Task: search 10 crystals of space group P3m1 for a mean nearest-neighbour distance of 2.4800 Å within 0.0300 Å, running LDA in CP2K for one candidate at a time. For each candidate, the mean atomic mass is given:

| candidate | mean atomic mass (u) |
|---|---|
| Zn2TeS | 72.60 |
| Zn2AsI | 83.15 |
| Si4GeSn | 50.61 |
| PTeI | 95.16 |
| Si6GePb2C7 | 46.23 |
| ScGaN2 | 35.67 |
| Ti2Si3C5 | 24.00 |
| In8Te3Se3S2 | 100.15 |
| Ga3InSe2S2 | 68.26 |
| Al2Sb2AsP3 | 58.17 |

Use the trend found earlier for crystals of space group P3m1: a higher mean atomic mass mostly means a larger mean nearest-neighbour distance.

Calculating Si4GeSn first yields a mean nearest-neighbour distance of 2.3745 Å. Too low, so the next pick has a higher mean atomic mass: Al2Sb2AsP3, 58.17 u, giving 2.4621 Å. Its value matches 2.4800 Å within the tolerance, so this is the crystal looked for.